Screening crystals of space group Pmmm by band gap

Which of 12 crystals of space group Pmmm has a band gap of 3.0 eV, within 0.1 eV? The band gap is calculated with HSE06@PBE in GPAW 26.7.0, one candidate at a time. Before the property calculations, each structure was relaxed with PBEsol.

The mean atomic mass of each candidate is already known and listed below.

| candidate | mean atomic mass (u) |
|---|---|
| CsPbI2Br | 134.8 |
| HfSi2SnO8 | 40.1 |
| NaZnHI2 | 68.6 |
| Sr5CdO6 | 53.9 |
| CsGeI2Br | 107.8 |
| Cs2Pb2Br3Cl3 | 102.6 |
| SiSn3O8 | 42.7 |
| CsSnI2Br | 117.1 |
| RbPbIBrCl | 107.0 |
| SiGeO4 | 27.5 |
| Ba5CdO6 | 74.6 |
| SnSiO4 | 35.1 |

Earlier results show a trend for crystals of space group Pmmm. Those whose mean atomic mass is higher mostly have a smaller band gap, and this guides the selection.

1. The search begins with Ba5CdO6, which gives 2.8 eV.
2. Too low. Next is NaZnHI2, whose mean atomic mass is lower at 68.6 u. Result: 1.2 eV.
3. The result for NaZnHI2 departs from the expected trend, which shows that the mean atomic mass is only a rough guide. The search proceeds. Since the value is below the target, the next candidate has a lower mean atomic mass: SnSiO4 at 35.1 u, giving 3.7 eV.
4. Linear estimate from the last two results: a mean atomic mass of about 44.5 u. Nearest remaining candidate: SiSn3O8 (42.7 u). Result: 3.0 eV.

This crystal meets the target of 3.0 eV, and the search stops here.